## The minimum direct gap of SiGe (R-3m) as a function of biaxial strain in the (11-20) plane: work so far

Using PBE0@PBE in GPAW, we search for the biaxial strain in the (11-20) plane that brings the minimum direct gap of SiGe (R-3m) to 2.043 eV, accepting any result within 0.006 eV. Before these calculations, the structures had already been relaxed with PBEsol. We can run the calculation at -1.5, -1, -0.5 and 0 %, but not at settings between these values.

The first run, at 0 %, gives 2.111 eV.

The first run already used the setting at the end of the range, and its value came out too high. Only settings on one side remain, so the next run used -1 %, which gave 2.039 eV.

This lies close enough to the target value of 2.043 eV, so no further runs are needed.